Screening films that contain aluminium by ionisation energy

We looked for a crystal among 11 films that contain aluminium whose ionisation energy is 5.01 eV, within 0.03 eV, calculating one candidate at a time using PBEsol in VASP 6.6.1. Previous calculations already provide the band gap for all candidates. They are collected in the table.

\begin{tabular}{lrrr}
\hline
candidate & crystal structure & film & band gap (eV) \\
\hline
AlAgO2(10-10) & P6\_3/mmc & 12.5 Å & 1.17 \\
AlInSbAs(11-20) & P3m1 & 10.8 Å & 0.89 \\
AlIn2P3(010) & Imm2 & 18.2 Å & 1.16 \\
InAlSb2(11-20) & P3m1 & 11.2 Å & 0.83 \\
AlAuTe2(11-20) & P3m1 & 8.8 Å & 1.11 \\
Al2O3(0001) & R-3c & 4.3 Å & 3.40 \\
ScZnAlO4(11-20) & R3m & 8.0 Å & 3.06 \\
Al2BiAs(11-20) & P3m1 & 8.5 Å & 0.97 \\
ScAl3N4(010) & Cm & 6.4 Å & 2.55 \\
Al3In2As5(100) & I-4m2 & 8.3 Å & 0.96 \\
Al2In3As4N(010) & R3m & 6.0 Å & 0.43 \\
\hline
\end{tabular}

Among films that contain aluminium, a larger band gap has mostly gone with a higher ionisation energy in earlier results, and the search uses this.

First in line is AlAgO2(10-10). Its ionisation energy is 5.28 eV. The result lies above the target. We therefore moved to a smaller band gap and tried Al2In3As4N(010) (0.43 eV), which gives 5.03 eV. This crystal meets the target of 5.01 eV and is the one we wanted. The search took two runs.